# Search among crystals that contain germanium for a given effective hole mass

This memo covers a search through 10 crystals that contain germanium for an effective hole mass of 3.45 mₑ, with a tolerance of 0.10 mₑ. I run PBE calculations in VASP on one candidate at a time. The candidates and their band gaps, taken from earlier calculations, are listed below.

```
candidate      structure  band gap (eV)
Mg2HfGeO6             Cc          3.109
SiGeO4              Pmmm          2.604
Si3Ge             Pmn2_1          0.439
Si5GeC6             P31m          2.380
SiGeSn2O8             P3          2.534
Ti3GeO8             Cmmm          1.469
Hf4Ni4Si3Ge        P-43m          0.648
SiGe         zinc blende          0.610
TiGeSn2O8           Cmm2          1.669
Si6GeC5             P31m          1.519
```

I picked the candidate using earlier results for crystals that contain germanium, where the effective hole mass is mostly larger when the band gap is larger.

Starting with Si3Ge, I obtain an effective hole mass of 0.23 mₑ. Below the target, so next comes TiGeSn2O8, whose band gap is larger at 1.669 eV. It gives 1.61 mₑ. Since the result is below the target, I picked a crystal with a larger band gap: SiGeSn2O8, at 2.534 eV. It gives 3.46 mₑ. This is the crystal I was looking for, so the search ends here.